This search goes through 12 crystals of space group Pm looking for a minimum direct gap of 0.704 eV (tolerance 0.040 eV). Each candidate is calculated on its own, using LDA in SIESTA. The structures used here were relaxed with r2SCAN+D3(BJ) first.

Here is the mean atomic mass for every candidate, known before the search:

```
candidate   mean atomic mass (u)
WMoSeS3                       76
GaIn3Te4                     116
WMoSe2S2                      84
Mo4Te6SeS                    105
W4Se5S3                      102
Hf2Se3S                      104
ZrPtSe2S2                     85
WMoTeS3                       84
WSeS                          98
Mo4Se7S                       81
WMoSe3S                       91
Mo4Te3SeS4                    81
```

Earlier results for crystals of space group Pm show that those with a higher mean atomic mass mostly have a smaller minimum direct gap, which helps pick the next candidate.

The first run is WSeS, giving 1.303 eV.

The last result is above the target, so the search moves to a higher mean atomic mass. GaIn3Te4, with 116 u, gives 0.146 eV.

Going by a linear estimate, the target sits at a mean atomic mass of about 107 u. We ran Mo4Te6SeS (105 u), the closest left, and got 0.639 eV.

From a straight line through the last two results, we'd want a mean atomic mass near 104 u. Hf2Se3S comes nearest (104 u) and gives 0.684 eV.

That settles it: this is the crystal we were looking for.